We determine, with PBEsol calculations in Quantum ESPRESSO, the biaxial strain in the (001) plane that brings the minimum direct gap of SiO2 (rutile) to 5.25 eV within 0.02 eV. The available settings are limited to 0, +0.75, +1.5 and +2.25 %.

At 0 %, the first run yields 5.37 eV.

The value from the first run, at the end of the range, is too high. The search therefore continues on the one remaining side with +0.75 %, which yields 5.25 eV.

This run is within the tolerance, and the search concludes after two runs.